Screening crystals of space group I-4m2 for a given formation energy

Here we search 17 crystals of space group I-4m2 for a formation energy of −0.65 eV/atom within 0.10 eV/atom. We run PBEsol calculations in VASP 6.6.1, one candidate after the other.

For each candidate, the volume per atom is known from previous calculations. We list these values first.

```json
[
  {"candidate": "HfTi2MoN4", "volume per atom (Å³)": 9.99},
  {"candidate": "SiPb", "volume per atom (Å³)": 23.43},
  {"candidate": "Al2BSbAs2", "volume per atom (Å³)": 21.52},
  {"candidate": "YNbO4", "volume per atom (Å³)": 14.53},
  {"candidate": "GeP2Te4", "volume per atom (Å³)": 25.41},
  {"candidate": "AlB2PN2", "volume per atom (Å³)": 9.30},
  {"candidate": "Al3SbP2", "volume per atom (Å³)": 23.12},
  {"candidate": "EuAl3Ga", "volume per atom (Å³)": 20.29},
  {"candidate": "AlSb2As3", "volume per atom (Å³)": 27.97},
  {"candidate": "Al7SbAs6", "volume per atom (Å³)": 23.78},
  {"candidate": "Ta2Ge2SnC", "volume per atom (Å³)": 21.29},
  {"candidate": "YSc2GaN4", "volume per atom (Å³)": 11.74},
  {"candidate": "Al6GaSb7", "volume per atom (Å³)": 29.24},
  {"candidate": "LaTa2CuO7", "volume per atom (Å³)": 12.99},
  {"candidate": "Mg3Hg2Se5", "volume per atom (Å³)": 27.27},
  {"candidate": "LaNbSi2O8", "volume per atom (Å³)": 11.79},
  {"candidate": "BaFeCoAs2", "volume per atom (Å³)": 18.94}
]
```

Among crystals of space group I-4m2, a larger volume per atom has mostly gone with a higher formation energy in earlier results. This tells us where to look first. The search starts at SiPb, and the formation energy we obtain is 0.50 eV/atom. To bring the result down, we pick a crystal with a smaller volume per atom, namely BaFeCoAs2 at 18.94 Å³. The calculation gives −0.64 eV/atom. This result agrees with −0.65 eV/atom within the tolerance, and the search ends with this crystal after two runs.